The question was at which pressure the minimum direct gap of InSe (R3m) reached 1.101 eV, within 0.010 eV. I answered it with calculations using r2SCAN+D3(BJ) in VASP. I was limited to runs at 0, 2, 4 and 6 GPa, so no intermediate settings were tried.

At 4 GPa, the first result was 0.972 eV. Too low, and one point was not enough to know the direction. A second run at 6 GPa gave 1.107 eV.

Since that was close enough to 1.101 eV, no further runs were needed. For exactly 1.101 eV, interpolating between the runs gave a setting of about 5.91 GPa.